# On the biaxial strain in the (0001) plane required for a target minimum direct gap in MgI2 (R-3m)

For MgI2 (R-3m), the biaxial strain in the (0001) plane is sought at which the minimum direct gap comes to 4.12 eV, with a tolerance of 0.01 eV. Each run uses r2SCAN+rVV10 as implemented in VASP. The available runs are restricted to the settings -1.5, 0, +1.5 and +3 %.

A first calculation at 0 % gives 4.21 eV. The value is too high, but one run alone does not indicate the direction of change, so a second run follows at +1.5 %, giving 4.12 eV. The value is within the tolerance of the target, so the search stops here, after two runs in total.